Crystals of space group P3m1 that contain iridium screened for a given elastic constant C11

Calculations with PET-OMat-S in UPET were run one candidate at a time to find which of 10 crystals of space group P3m1 that contain iridium had an elastic constant C11 of 246.54 GPa, within 10.00 GPa.

Before the search began, we collected the formation energy of each candidate from earlier calculations, as shown in the table.

```json
[
  {"candidate": "Ni2PtIrSi2", "formation energy (eV/atom)": -0.478},
  {"candidate": "CuAgIr", "formation energy (eV/atom)": 0.174},
  {"candidate": "NiCu2Ir", "formation energy (eV/atom)": 0.073},
  {"candidate": "Al6CoIr3", "formation energy (eV/atom)": -0.696},
  {"candidate": "CoIrRu", "formation energy (eV/atom)": 0.094},
  {"candidate": "NiIrRu", "formation energy (eV/atom)": 0.071},
  {"candidate": "NiIrRu2", "formation energy (eV/atom)": 0.028},
  {"candidate": "Al3CuIr", "formation energy (eV/atom)": -0.587},
  {"candidate": "AlCoIr2", "formation energy (eV/atom)": -0.190},
  {"candidate": "CuAg2Ir3", "formation energy (eV/atom)": 0.198}
]
```

For crystals of space group P3m1 that contain iridium, earlier results had shown that the formation energy and the elastic constant C11 mostly rose together, with a higher formation energy giving a higher elastic constant C11. We relied on this when choosing.

1. First, AlCoIr2 was calculated, giving an elastic constant C11 of 416.84 GPa.
2. The result was above the target, and we moved to a lower formation energy with Al6CoIr3 (−0.696 eV/atom), which gave 245.75 GPa.

This was the crystal we had been looking for, and the search ended there.